Search for the biaxial strain in the (001) plane that gives YSe (rock salt) a target product of resistivity and mean free path

The question is at which biaxial strain in the (001) plane the product of resistivity and mean free path of YSe (rock salt) reaches 10.973 ×10⁻¹⁶ Ω m², within 0.030 ×10⁻¹⁶ Ω m². Calculations with r2SCAN in the unnamed plane-wave code answer it. Only the settings -2, -1, 0, +1 and +2 % are available for runs.

The search starts at 0 %. The result is 10.717 ×10⁻¹⁶ Ω m².

The result lies below the target. The direction of change is not yet known. A second run follows at +2 %. It gives 10.959 ×10⁻¹⁶ Ω m².

The target of 10.973 ×10⁻¹⁶ Ω m² is met within the tolerance. The search stops here.